A search among crystals of three elements for a given Debye temperature

The target is a Debye temperature of 445.28 K, within 20.00 K. There are 10 crystals of three elements to choose from. Each is calculated in turn with PBEsol+D3 in SIESTA 5.4.2. The mean atomic mass is known for all candidates. It is listed below.

```
candidate,structure,mean atomic mass (u)
GaAlN2,P3m1,31.2
LiZnN,half-Heusler,28.8
CuAsN2,I-42d,41.6
MgCdS2,R3m,50.2
MgZnSe2,P3m1,61.9
CdZnS2,R3m,60.5
Zn4TeSe3,P-43m,78.3
Mg3Te2S,I-4m2,60.0
Ca4H3F5,P-43m,21.5
MgBe2As2,P-3m1,38.4
```

We choose candidates using a trend in earlier results for crystals of three elements. In these, the Debye temperature is mostly lower when the mean atomic mass is higher. The search begins with CdZnS2. Its Debye temperature is 270.08 K. The value falls short of the target. CuAsN2, whose mean atomic mass is lower at 41.6 u, is calculated next. It gives 458.14 K. This crystal is the one we looked for. The search ends here.